# Finding the biaxial strain in the (0001) plane that gives Zn3HgTe2Se2 (P3m1) the minimum direct gap we want

Which biaxial strain in the (0001) plane gives Zn3HgTe2Se2 (P3m1) a minimum direct gap of 0.47 eV, to within 0.02 eV? We find out by calculating with HSE06+D3(BJ) in VASP. We don't relax the structures in these runs. That step uses PBE, a different method, and happens first. The runs are limited to -3, -1.5, 0, +1.5 and +3 %, and nothing in between.

We begin with -1.5 %, which gives 0.32 eV.

We need a higher value but can't tell the direction from one run, so we check 0 %. It gives 0.41 eV.

The linear estimate from the last two runs puts the target at about +1.0 %. So we go to +1.5 %, the nearest setting we have, which gives 0.48 eV.

Close enough: the result sits within the tolerance, so the search ends here.